### Crystals of space group P-43m with a prescribed band gap

Which of 9 crystals of space group P-43m has a band gap of 0.80 eV, within 0.10 eV? Candidates are calculated one after another with PBE in PySCF 2.15.1. Structural relaxation preceded these calculations and was done with PBEsol.

For every candidate the mean atomic mass is already available:

```
candidate,mean atomic mass (u)
AlB3As4,45
B4AsN3,20
B3SbN4,26
AlB3N4,14
NaLi7O4,11
Zn4Te3O,83
InB3As4,56
Al3BAs4,49
B4SbP3,32
```

Among crystals of space group P-43m, a higher mean atomic mass has mostly gone with a smaller band gap in earlier results, and the search uses this to choose. A first calculation, for AlB3N4, yields 3.63 eV. Too high a value calls for a higher mean atomic mass. The candidate InB3As4, with 56 u, is calculated next and gives 0.00 eV. The value is below the target. A candidate with a lower mean atomic mass, AlB3As4 at 45 u, gives 0.85 eV. Here the crystal that was looked for is found, and no further candidates are needed.